Here I try to find, out of 12 films that contain manganese, one whose surface energy is 1.36 J/m² within 0.07 J/m². Each candidate is calculated separately with PET-OMat-S in UPET. Earlier calculations provide the mean nearest-neighbour distance for each candidate, as follows.

| candidate | crystal structure | film | mean nearest-neighbour distance (Å) |
|---|---|---|---|
| Mn2ZnAl(110) | P4/mmm | 5.8 Å | 2.596 |
| Li2MnCoAs2(001) | P-4m2 | 12.5 Å | 2.495 |
| Mn2AgPdAs2(001) | P-4m2 | 13.0 Å | 2.684 |
| MnNiO3(0001) | R-3 | 4.6 Å | 1.894 |
| MnZnPd2(110) | Pmmm | 6.7 Å | 2.639 |
| Mn2B(100) | I4/mcm | 5.0 Å | 2.140 |
| MnRh2Sn(110) | Heusler | 8.8 Å | 2.650 |
| VMnP(100) | P4/nmm | 8.7 Å | 2.356 |
| MnFeCoNi(110) | Pmm2 | 4.0 Å | 2.344 |
| MnFeTe2(11-20) | P-3m1 | 4.1 Å | 2.628 |
| MnIrB4(110) | Pmm2 | 7.3 Å | 1.836 |
| Mn2AlGa(110) | Pmmm | 13.0 Å | 2.609 |

For films that contain manganese, a larger mean nearest-neighbour distance has mostly gone with a lower surface energy in earlier results, and this guided my choice.

My first calculation is for Mn2ZnAl(110) and gives 1.67 J/m². Too high, so next comes Mn2AgPdAs2(001) with a larger mean nearest-neighbour distance of 2.684 Å, giving 0.54 J/m². A linear estimate from the last two results points to a mean nearest-neighbour distance near 2.620 Å. The closest remaining candidate is MnFeTe2(11-20), at 2.628 Å, which gives 0.19 J/m². The result for MnFeTe2(11-20) moved away from the target, against the rule of thumb, so the mean nearest-neighbour distance is not all that counts. I continue the search. Since the value is below the target, I choose Mn2AlGa(110), whose mean nearest-neighbour distance is smaller at 2.609 Å. Its result is 1.41 J/m². This is the crystal I was looking for.